Matching a wanted density within crystals that contain oxygen

Which of these 13 crystals that contain oxygen comes to a density of 7.70 g/cm³, within 0.30 g/cm³? Each is calculated in turn with PBE using VASP 6.6.1. Each candidate's mean atomic mass is already available, as listed here.

\begin{tabular}{lr}
\hline
candidate & mean atomic mass (u) \\
\hline
Be2SeO2 (P-6m2) & 25.8 \\
CaAl4O (P-6m2) & 27.3 \\
GeBi5O (P4/nmm) & 161.9 \\
Na3AlO3 (C2/m) & 20.6 \\
Na2Al2O (P6/mmm) & 23.2 \\
Hf2NO (R-3m) & 96.7 \\
SrHfO (Pmmm) & 94.0 \\
CdO2 (fluorite) & 48.1 \\
Ho2O (Fmmm) & 115.3 \\
In2Ge2O7 (C2/m) & 44.3 \\
Na4AlO (P-1) & 22.5 \\
CuSnO (P-6m2) & 66.1 \\
Li2TaO2 (P6/mmm) & 45.4 \\
\hline
\end{tabular}

Among crystals that contain oxygen, a higher mean atomic mass has mostly gone with a higher density in earlier results, and the search uses this.

The calculation for In2Ge2O7, the first candidate, gives 5.45 g/cm³.

To raise the result, we choose CuSnO, whose mean atomic mass of 66.1 u is higher. The calculation gives 5.48 g/cm³.

This is too low, so a crystal with a higher mean atomic mass is next: SrHfO, with 94.0 u. It gives 7.55 g/cm³.

Its value matches the target of 7.70 g/cm³ within the tolerance, so this is the crystal the search looked for.